# Strain along [0001] under uniaxial stress as a means of setting the band gap of In2SeS (R3m)

At which strain along [0001] under uniaxial stress does the band gap of In2SeS (R3m) attain 0.806 eV, within a tolerance of 0.010 eV? This question is addressed by r2SCAN+D3(BJ) calculations in GPAW. The geometries used here were obtained from an earlier relaxation with PBE+D3(BJ). Calculations could be carried out only at -1.5, -0.75, 0, +0.75 and +1.5 %.

We begin at 0 %, which gives 0.870 eV.

The first value is above the target, and a single point cannot show the trend. A run at +0.75 % therefore follows, giving 0.927 eV.

A straight line through the last two runs reaches the target at approximately −0.84 %. The nearest available setting, −0.75 %, gives 0.811 eV.

With this result inside the tolerance, the search is complete after three runs in total.

For reference, the complete sequence of runs is given in the following table.

| strain (%) | band gap (eV) |
|---|---|
| 0 | 0.870 |
| 0.75 | 0.927 |
| −0.75 | 0.811 |